Out of 10 crystals of space group R3, I wanted one whose band gap came to 3.388 eV within 0.100 eV. I ran PBE calculations in SIESTA, one candidate after another. I used structures that had been relaxed beforehand with LDA. The mean atomic mass of each candidate was already known and is listed below.

| candidate | mean atomic mass (u) |
|---|---|
| Ga2In2Bi3F3 | 105.3 |
| Sc3GaO6 | 30.1 |
| Ga2In2P3F3 | 51.9 |
| Ga2In2As3F3 | 65.1 |
| Ga2In2N3F3 | 46.8 |
| Mg2TiGeO6 | 26.5 |
| HfTiFe2O6 | 43.4 |
| NaLiTaVO6 | 35.8 |
| Li2TaNbO6 | 38.4 |
| Ga2In2Sb3F3 | 79.1 |

In earlier results for crystals of space group R3, the band gap was mostly smaller when the mean atomic mass was higher, which I used to pick the next candidate.

I started with Ga2In2N3F3, which gave 0.940 eV. Too low, so I moved to a lower mean atomic mass and tried Mg2TiGeO6, whose mean atomic mass is 26.5 u. The result was 3.375 eV. Since that was close enough to 3.388 eV, this crystal was the one sought.